We want to find the biaxial strain in the (100) plane at which MnFe5Co (Cm) has a volume per atom of 11.89 Å³, give or take 0.01 Å³. To find it, we run MEAM calculations in LAMMPS. The available settings are limited to 0, +0.5, +1 and +1.5 %.

At 0 %, the first calculation yields 11.72 Å³. Our current value is too low, and stretching a crystal usually gives it more volume. The search therefore moves to +1 %, which gives 11.89 Å³. This lies within the tolerance around the target of 11.89 Å³, and the search stops after two runs.